Task: find the biaxial strain in the (001) plane that brings the band gap of Ge7SnSe6S2 (Pm) to 0.584 eV (tolerance 0.020 eV). Method: rev-vdW-DF2, program: VASP 6.6.1. Only the following settings are available for calculation: -1.6, -0.8, 0 and +0.8 %.

A first calculation at -1.6 % returns 0.297 eV. The first run lies at a limit of the range, and its result is too low. Only one direction is left. The run at -0.8 % gives 0.438 eV. A line through the last two points meets the target at about +0.03 %. The run at 0 %, the nearest setting, yields 0.592 eV. The deviation from the target 0.584 eV is within the tolerance. The search ends here.

For reference, the runs are tabulated here in the order in which they were carried out.

```
strain (%)  band gap (eV)
-1.6                0.297
-0.8                0.438
0                   0.592
```